Here is how I searched 13 crystals of space group Imm2 for an effective electron mass of 0.90 mₑ, to within 0.03 mₑ. Each candidate was calculated separately with PBE in CP2K 2026.2.

The table below lists the minimum direct gap of each candidate, which I took from earlier calculations.

```
candidate    minimum direct gap (eV)
CaMgTi2O6                      2.335
Si11Ge3                        0.520
Al2Ga3As3P2                    1.174
YGaInN3                        0.556
TiAl2PbO6                      1.657
AlB2Sb3                        0.595
Zr2Si3O10                      5.223
Zn3Cd4S7                       1.212
AlGa3InP5                      1.362
ScGaInN3                       1.151
AlIn2AsP2                      0.816
AlGa2P2N                       0.356
AlGaInP3                       1.342
```

The choice was guided by earlier results on crystals of space group Imm2: those with a larger minimum direct gap mostly also have a larger effective electron mass.

The first crystal I calculated was AlIn2AsP2, which gave 0.07 mₑ. That was too low. I tried CaMgTi2O6 next, with a minimum direct gap of 2.335 eV, which is larger, and found 0.88 mₑ. So this is the crystal I was looking for, and I stopped after two runs.